# Looking through crystals that contain titanium for the right density

Among 14 crystals that contain titanium, I looked for one with a density of 1.793 g/cm³, within 0.200 g/cm³, calculating one at a time with WC in SIESTA 5.4.2.

For guidance I had the mean atomic mass of all candidates already, as in this table.

| candidate | structure | mean atomic mass (u) |
|---|---|---|
| ZrTiSn2O6 | P4/mmm | 47 |
| BaTiO3 | cubic perovskite | 47 |
| Ti3AlN | Pm-3m | 37 |
| Y3TiO6 | P-62m | 41 |
| Zr2TiGeO8 | Pmmm | 36 |
| TiSiO4 | P-3m1 | 23 |
| HfTi3O8 | C222 | 38 |
| TiO | C2/m | 32 |
| HfTi3N4 | Pm-3m | 47 |
| TiMnPb2O6 | P4/mmm | 61 |
| BaSrHfTiO6 | Pmmm | 55 |
| NaTi2BiO6 | P4/mmm | 42 |
| TiWO5 | Pmn2_1 | 45 |
| TiSiGe | C2/c | 50 |

For crystals that contain titanium, previous results suggest that the mean atomic mass and the density mostly rise together. Candidates with a higher mean atomic mass should therefore have a higher density, and I chose on that basis.

1. The first candidate was Y3TiO6, and its density came out as 4.034 g/cm³.
2. With the result too high, TiO came next because of its lower mean atomic mass (32 u). It gave 5.033 g/cm³.
3. Against the rule of thumb, TiO took the result further from the target, which shows that the mean atomic mass isn't all that matters. To bring the value down, I chose TiSiO4, with a lower mean atomic mass of 23 u, and it gave 1.894 g/cm³.

Since this is within the tolerance, this crystal is the answer, found after three runs.